# A search over crystals of three elements for a chosen minimum direct gap

The task is to find, among 13 crystals of three elements, a crystal whose minimum direct gap is 6.64 eV to within 0.20 eV. Each candidate is calculated in turn with PBEsol, using FLEUR. Before these calculations, all structures were relaxed with a different method, r2SCAN. Below you find the mean atomic mass of each candidate, taken as known before the search starts.

```
candidate,mean atomic mass (u)
Al3SbAs2 (P3m1),59
TlCu2Br3 (Cmcm),95
ZnCdTe2 (P3m1),108
K2BrCl (R-3m),48
NbRhSn (half-Heusler),105
Cd4SeS3 (P3m1),78
Sr4Sb2O (I4/mmm),87
V2MoO8 (Cmm2),30
CsMgSb (P4/nmm),93
MgIn2O4 (spinel),45
HfTi3O8 (C222),38
LiAlO2 (R-3m),16
GeSnTe2 (R-3m),112
```

We can guide the search with a trend seen in earlier results for crystals of three elements: where the mean atomic mass is higher, the minimum direct gap is mostly smaller. We begin the search with GeSnTe2, obtaining a minimum direct gap of 0.20 eV. That falls short of the target, so we move to LiAlO2, which has a lower mean atomic mass of 16 u. The calculation gives 6.58 eV. This matches the target of 6.64 eV, so the search stops after two runs.